This section searches for the strain along [0001] under uniaxial stress that gives Cd6HgTe7 (R3m) a volume per atom of 37.8 Å³, with a tolerance of 0.1 Å³. All runs use RPBE, as implemented in SIESTA 5.4.2. The available settings are limited to -3, -1.5, 0, +1.5 and +3 %.

The search begins at 0 %, with a result of 38.1 Å³. It is known that stretching a crystal usually gives it more volume. With the value so far too high, the search moves to -3 %, which yields 37.6 Å³. The last two runs, joined by a straight line, point to about -1.8 %. At -1.5 %, the nearest available setting, the result is 37.9 Å³. The target value 37.8 Å³ is reached within the tolerance, which ends the search.

All runs from this section are summarized below in chronological order.

```
strain (%),volume per atom (Å³)
0,38.1
-3,37.6
-1.5,37.9
```